Goal of this workflow: a density of 5.57 g/cm³ (within 0.05 g/cm³) for InP (zinc blende), reached by adjusting the share of P replaced by As. Each run is a GFN1-xTB calculation in tblite 0.8.0. The settings available for a run are 0, 25, 50, 75 and 100 %, and nothing in between.

Our first setting is 0 %, which gives 4.54 g/cm³. With the first run at the end of the range already too low, every remaining candidate lies on one side. The workflow picks 50 % and obtains 5.11 g/cm³.

A straight line through the last two runs reaches the target at about 90 %. The nearest available setting is 100 %, which gives 5.59 g/cm³. Since the value is within the tolerance, the workflow stops at this point.